At what number of layers does the electron affinity of HfSe2 (CdI2 type) reach 4.929 eV, within 0.005 eV? Calculations with r2SCAN+rVV10 in VASP 6.6.1 answer this. Structures were relaxed beforehand with r2SCAN+D3(BJ). Only 1, 2, 3 and 4 layers can be used as settings.

At 2 layers, the first result is 4.996 eV. The value is above the target. A second run at 1 layer is needed to find the direction. It gives 4.932 eV. That is within the allowed distance from 4.929 eV. The search is complete.